This entry records the search for the biaxial strain in the (0001) plane at which the minimum direct gap of GaAs (wurtzite) reaches 1.295 eV, within 0.020 eV. Each run is an mBJ calculation performed in VASP. The crystal structures had been relaxed with PBEsol before these calculations were performed. Calculations are available only at the following settings: -1.5, -0.75, 0, +0.75 and +1.5 %.

Starting at 0 %, the value obtained is 1.448 eV. Being too high, this value calls for a second run, since the direction cannot be inferred from one point. At -0.75 % the result is 1.482 eV. The direction of the last step was wrong. A run on the opposite side, at +1.5 %, gives 1.242 eV. A straight line through the last two runs reaches the target at about +1.00 %. The nearest available setting is +0.75 %, which gives 1.356 eV. The target of 1.295 eV is not reached within the tolerance at any available setting. It falls between the values obtained at +0.75 % and +1.5 %, which are neighbours in the list of settings. The setting +1.5 % gives the nearest value, 1.242 eV, and linear interpolation suggests about +1.15 % for the target.